Which thickness of a film with (111) faces brings the mean nearest-neighbour distance of V (bcc) to 2.43 Å, within 0.01 Å, was established by successive PET-OMAD-S calculations with UPET. Only the settings 3.4, 7.7, 12 and 16.2 Å can be examined, as the runs are restricted to these values.

The first calculation, at 7.7 Å, gives 2.37 Å. The result lies below the target. To find out which way to go, a further run at 12 Å was performed, which gives 2.43 Å. That result falls within the tolerance, which brought the search to an end.